### Screening films that contain iron by net spin moment per atom

Among 10 films that contain iron, the aim was a net spin moment per atom of 1.09 μB to within 0.08 μB. Each candidate was calculated in turn with PBEsol in Quantum ESPRESSO 7.5. From earlier calculations, the candidates had the following values of density of states near the Fermi level:

| candidate | crystal structure | film | DOS within 0.2 eV of the Fermi level (states/eV per atom) |
|---|---|---|---|
| FeB(110) | I4_1/amd | 6.2 Å | 0.6 |
| Fe3Ge(111) | Cu3Au type | 4.2 Å | 1.2 |
| ScTaFeRu(110) | P4mm | 8.7 Å | 0.8 |
| CrFeTe2(10-10) | P-3m1 | 6.9 Å | 1.0 |
| Fe2MoB4(001) | Immm | 18.8 Å | 0.5 |
| MnFe3NiPt(110) | P4mm | 5.4 Å | 1.1 |
| FeNiPd(010) | Imm2 | 5.3 Å | 1.2 |
| FeNi3(100) | Pmmn | 6.0 Å | 1.2 |
| FeCo(001) | Imma | 11.9 Å | 0.8 |
| Al3Fe4(001) | – | 10 Å, Al at the surface | 0.7 |

Earlier results for films that contain iron showed that those with a higher density of states near the Fermi level mostly had a larger net spin moment per atom, and this guided the choice.

For the first candidate, MnFe3NiPt(110), the net spin moment per atom came out as 2.26 μB. This was too high, so the next candidate had a lower density of states near the Fermi level: Al3Fe4(001), at 0.7 states/eV per atom. It gave 1.13 μB. This was the crystal being looked for, and the search ended there.